Calculations with vdW-DF-cx in SIESTA 5.4.2 were performed for one candidate at a time, in order to identify among 11 crystals of space group F-43m one whose formation energy is -2.8854 eV/atom, within 0.1000 eV/atom.

The volume per atom of each candidate, as known from earlier calculations, is listed in the following table.

| candidate | volume per atom (Å³) |
|---|---|
| BaSrHfTiO6 | 13.18 |
| LaMgTlMoO6 | 12.58 |
| TaRuWMo | 15.60 |
| Sc4ZnCdO8 | 12.47 |
| Mg4SiSnO8 | 10.73 |
| LiTiAlPd | 14.38 |
| Zn4SiSnO8 | 10.84 |
| LiHfAlPd | 15.62 |
| KLaMgMoO6 | 12.27 |
| RbLaMgMoO6 | 12.54 |
| TaRhWMo | 15.70 |

Among crystals of space group F-43m, a larger volume per atom has been found in earlier results to go mostly with a higher formation energy, and the choice of candidates was guided accordingly.

1. For Sc4ZnCdO8, the first candidate, the calculation gave -3.1353 eV/atom.
2. As the value fell short of the target, LaMgTlMoO6, whose volume per atom is larger at 12.58 Å³, was calculated next and gave -2.5944 eV/atom.
3. The target having been exceeded, RbLaMgMoO6 was chosen for its smaller volume per atom of 12.54 Å³. Its calculation gave -2.8104 eV/atom.

The calculation for RbLaMgMoO6 gave -2.8104 eV/atom, which satisfies the target of -2.8854 eV/atom, after three runs in total.